# Determination of the pressure at which ScRu (CsCl type) attains a specified lattice parameter a

For ScRu (CsCl type), the pressure is to be found at which the lattice parameter a equals 3.1221 Å within 0.0020 Å. Runs are made with PBEsol in VASP. Calculations are available only at the settings 0, 2, 4, 6 and 8 GPa.

The first run, at 0 GPa, gives 3.1694 Å. So far the value is too high. It is known that pressure usually shortens the lattice parameters, and the search is therefore moved to 4 GPa, where 3.1439 Å results. The last two runs, joined by a straight line, put the target at roughly 7.4 GPa. The run is made at 8 GPa, the nearest available setting, and gives 3.1208 Å. The tolerance is met, and no further runs are needed. In all, three runs were made.